Adjusting biaxial strain in the (0001) plane to reach a set volume per atom for TaNbC2 (P-6m2)

At which biaxial strain in the (0001) plane does the volume per atom of TaNbC2 (P-6m2) reach 13.48 Å³, within 0.03 Å³? This is answered with PET-OMat-S calculations in UPET. The accessible settings are limited to -0.8, 0, +0.8 and +1.6 %, and no intermediate values can be run.

At -0.8 %, the first run gives 13.13 Å³. So far the result is too low, and stretching a crystal usually gives it more volume. This points to 0 % as the next setting, which yields 13.31 Å³. Drawing a straight line through the last two results points to about +0.76 %. At +0.8 %, the nearest setting available, the result is 13.48 Å³. Here the result falls within the tolerance, which concludes the search.